The question was at which strain along [100] under uniaxial stress the volume per atom of Al3Cu (C2/m) reached 14.70 Å³, within 0.01 Å³. I answered it with calculations using PBEsol in the unnamed plane-wave code. Only the settings -1.2, 0, +1.2 and +2.4 % were available for runs, so I could not check anything in between.

Starting at +2.4 %, I got 14.80 Å³. Since stretching a crystal usually gives it more volume and the current value was too high, the next run went to +1.2 %. That run gave 14.77 Å³. A linear estimate from the previous two points gave about −1.6 %. I ran the nearest available setting, −1.2 %, which gave 14.70 Å³. With that run inside the tolerance, the search was complete after three runs.